Finding a crystal with a target work function among films with (100) faces

Among 11 films with (100) faces, we look for one whose work function comes to 6.26 eV, with a tolerance of 0.04 eV. We compute the work function candidate by candidate, using RPBE in SIESTA. Each candidate's mean nearest-neighbour distance is known from earlier calculations. The values are as follows.

| candidate | crystal structure | film | mean nearest-neighbour distance (Å) |
|---|---|---|---|
| CoNi3Si4(100) | – | 8 Å, Si at the surface | 2.31 |
| HfMnAl2Ge2(100) | – | 8 Å, Hf at the surface | 2.49 |
| ZrNiGe2(100) | Pmn2_1 | 7.9 Å | 2.54 |
| AlCoNi3Si3(100) | – | 8 Å, Al at the surface | 2.31 |
| MnAlGe(100) | – | 8 Å, Mn at the surface | 2.50 |
| NiSi(100) | Pnma | 10.2 Å | 2.31 |
| HfWO4(100) | Cmmm | 10.2 Å | 1.99 |
| VMnO4(100) | Cmmm | 12.6 Å | 1.85 |
| WMoSi4(100) | C2/m | 7.8 Å | 2.57 |
| MnAl2FeGe2(100) | – | 8 Å, Fe at the surface | 2.49 |
| CuAg2Sn(100) | Pmmn | 4.7 Å | 2.87 |

The choice follows a trend from earlier results. In films with (100) faces, the work function is mostly smaller when the mean nearest-neighbour distance is larger.

The first candidate is ZrNiGe2(100), and its work function is 3.80 eV.

The value falls short of the target. We therefore try VMnO4(100), which has a smaller mean nearest-neighbour distance of 1.85 Å, and obtain 6.26 eV.

The result for VMnO4(100), 6.26 eV, meets the target, and we stop after two runs.